The aim is to find, among 10 crystals that contain sodium, a crystal with a formation energy of −1.159 eV/atom, to within 0.060 eV/atom. Each candidate is calculated in turn with PBE in Quantum ESPRESSO 7.5. Earlier calculations supply the following volumes per atom for the candidates.

```
candidate   structure  volume per atom (Å³)
Na4HI3          Pm-3m                 31.99
Na3SI             R3m                 30.32
NaGaO2         Pna2_1                 13.74
KNaNbSbO6       F-43m                 12.72
NaAlMo2O8          P2                 11.18
Na3LiBr4        P-43m                 33.39
CsKNa2         P4/mmm                 62.57
NaHf2CuSe5       Cmcm                 24.42
NaHgAsS3           Cc                 24.86
Na5Li2AgO4       C2/m                 14.87
```

Earlier results for crystals that contain sodium show that those with a larger volume per atom mostly have a higher formation energy. I use this to guide the choice.

Starting with NaGaO2, I obtain −1.850 eV/atom. Since the value falls short, I move to a larger volume per atom and choose Na3SI (30.32 Å³). The result is −1.158 eV/atom. That puts it within the tolerance of the target, so this is the crystal sought, found after two runs.